My target is a volume per atom of 16.003 Å³ for Ti2Al3Ru (I-4m2), with a tolerance of 0.020 Å³. I vary the biaxial strain in the (001) plane and calculate each setting with PET-OMat-S in UPET. I have set up calculations at -1.2, 0, +1.2 and +2.4 % only. Settings between these values are not possible.

My first calculation was at +1.2 %. The result is 15.875 Å³.

The value so far was too low. Since stretching a crystal usually gives it more volume, I moved to +2.4 %, on the side this points to, and obtained 16.006 Å³.

With that, the target of 16.003 Å³ is met within the tolerance, after two runs in total.